Calculations with LDA in CP2K were used to find the biaxial strain in the (0001) plane at which the density of SnSb2Te4 (R-3m) came to 6.79 g/cm³, to within 0.01 g/cm³. Runs were available for -2.4, -1.2, 0, +1.2 and +2.4 %, and only for these.

A first run was made at 0 %. It gave 6.64 g/cm³. It is known that stretching a crystal usually lowers its density. With the value too low, -1.2 % was chosen next and gave 6.71 g/cm³.

A linear estimate from the last two runs put the target at about -2.6 %. The run was made at -2.4 %, the closest setting available, and gave 6.79 g/cm³. Since this met the target within the tolerance, the search was complete after three runs.

The runs described above are listed below in the order in which they were carried out.

```
strain (%)  density (g/cm³)
0                      6.64
-1.2                   6.71
-2.4                   6.79
```